Aim: to find the biaxial strain in its plane at which the film height of ScSbTeSe2 (single layer) reaches 6.63 Å, within 0.01 Å. Method: PBEsol calculations in CP2K 2026.2. Calculations can be carried out at the following settings only: 0, +0.5, +1 and +2 %.

Starting at 0 %, the calculation yields 6.77 Å. The first run used an end setting of the range and its result was too high, so only settings on one side remain. The next is +0.5 %, which gives 6.73 Å. On a linear estimate the target lies at about +1.75 %. Of the settings available, +2 % is nearest. It gives 6.63 Å. The result agrees with the target of 6.63 Å to within the tolerance, so the search is complete after three runs.